At which biaxial strain in the (0001) plane does the minimum direct gap of SnSb2Te4 (R-3m) come to 0.267 eV, to within 0.008 eV? This is answered here by LDA calculations using FLEUR MaX-R8.1. All crystal structures had first been relaxed with r2SCAN+rVV10 before the values were calculated. The available settings are restricted to -2.4, -1.2, 0 and +1.2 %.

Starting at -2.4 %, the calculation yields 0.322 eV. The first run was made at an extreme of the available settings, and the value obtained was too high. Only the settings on one side therefore remain, and 0 % is taken next. It gives 0.217 eV.

From a straight line through the two latest points, the target is expected at about -1.1 %. A run at -1.2 %, the nearest possible setting, gives 0.272 eV. The tolerance is met, and no further runs are needed. In all, three runs were made.